## Search over strain along [0001] under uniaxial stress for a given mean nearest-neighbour distance of Ta3AlC2 (P6_3/mmc)

The question is at which strain along [0001] under uniaxial stress the mean nearest-neighbour distance of Ta3AlC2 (P6_3/mmc) comes to 2.306 Å, within 0.001 Å. The runs use SevenNet-l3i5 in SevenNet. Only the settings -2.25, -1.5, -0.75 and 0 % can be computed.

First run at 0 %. Result: 2.311 Å. The value so far is too high. Since stretching a crystal usually moves its atoms apart, the next setting is -1.5 %. It gives 2.306 Å. The target 2.306 Å is met within the tolerance. The search ends here.